Which of 13 crystals that contain nitrogen reaches a density of 8.1 g/cm³, within 0.3 g/cm³? To answer this, I computed the density of one candidate at a time with LDA in Quantum ESPRESSO 7.5. The table below gives the known mean atomic mass of every candidate.

| candidate | mean atomic mass (u) |
|---|---|
| ScInN2 (P3m1) | 46.9 |
| Hf5NbN6 (P-3m1) | 89.1 |
| Mn2CrGaN (P4/mmm) | 49.1 |
| Al5InPN5 (P3m1) | 29.2 |
| GaAl3N4 (P-43m) | 25.8 |
| Os2P2NCl (Pc) | 82.0 |
| ZrTi2N3 (P-3m1) | 38.2 |
| B2SbN (P3m1) | 39.3 |
| TaNb2VN4 (Pmm2) | 59.2 |
| Ta2NbCN2 (Amm2) | 82.5 |
| ScGaInN3 (P3m1) | 45.3 |
| HfVCN (R3m) | 63.9 |
| AlBN2 (R3m) | 16.5 |

Earlier results for crystals that contain nitrogen show that those with a higher mean atomic mass mostly have a higher density. I used this trend to guide the choice of candidates.

The first candidate was ScInN2, for which I obtained a density of 5.4 g/cm³. The value falls short of the target. I therefore chose a candidate with a higher mean atomic mass, namely HfVCN (63.9 u), and obtained 10.6 g/cm³. A linear estimate from the last two results places the target near a mean atomic mass of 55.7 u. The nearest remaining candidate is TaNb2VN4, with 59.2 u, which gave 9.9 g/cm³. The value exceeds the target. I therefore chose a candidate with a lower mean atomic mass, namely Mn2CrGaN (49.1 u), and obtained 8.0 g/cm³. With this result inside the tolerance, I identified this crystal as the one sought.